The question here is which pressure gives Eu (bcc) a density of 8.18 g/cm³, within 0.20 g/cm³. We calculate the density with PBEsol, using the unnamed plane-wave code. The calculations are possible at -2, 0, 0.3, 0.7, 1.5, 3, 5 and 10 GPa and at no other setting.

The first run, at 0 GPa, gives 6.65 g/cm³. So far the result is too low. We know that pressure raises the density. This points to 0.7 GPa, which yields 6.93 g/cm³. The last two runs suggest, by a straight line, that the target lies at about 3.83 GPa. We therefore run at 3 GPa, the closest available choice, and get 7.69 g/cm³. Drawing a straight line through the last two results, we place the target at about 4.48 GPa. At 5 GPa, the nearest setting we can use, the result is 8.24 g/cm³. This meets the target of 8.18 g/cm³ within the tolerance, and the search finishes after four runs.